Search among crystals that contain hafnium for a prescribed effective hole mass

Among 12 crystals that contain hafnium, one with an effective hole mass of 0.25 mₑ, within 0.02 mₑ, is sought. The effective hole mass is calculated for one candidate at a time at the rev-vdW-DF2 level with VASP 6.6.1. Values of the band gap from earlier calculations are given below for all candidates.

```
candidate              band gap (eV)
HfPtSe4 (P2_1/m)                0.48
Hf3Se5S (R3)                    0.44
ZrHfS4 (P3m1)                   0.88
HfSn2S6 (C2/m)                  0.49
Hf2TiS6 (C2/m)                  0.37
HfTiS4 (P3m1)                   0.33
Hf2Se3S (P3m1)                  0.33
HfPtSi (half-Heusler)           1.28
ZrHfPtSe6 (R3)                  0.55
Zr2HfS6 (P-31m)                 0.78
HfPtS4 (P3m1)                   0.68
Hf4Se7S (P3m1)                  0.32
```

The choice of candidates is guided by earlier results for crystals that contain hafnium, in which those with a larger band gap mostly show a larger effective hole mass. The search begins with ZrHfS4, for which an effective hole mass of 0.76 mₑ is calculated. The result lies above the target, and the next candidate is therefore HfTiS4, whose band gap is smaller at 0.33 eV. A value of 0.29 mₑ is obtained. A smaller band gap is sought next because the value is too high, and Hf4Se7S, with a band gap of 0.32 eV, gives 0.26 mₑ. This crystal is therefore the one sought, and the search was ended after three runs.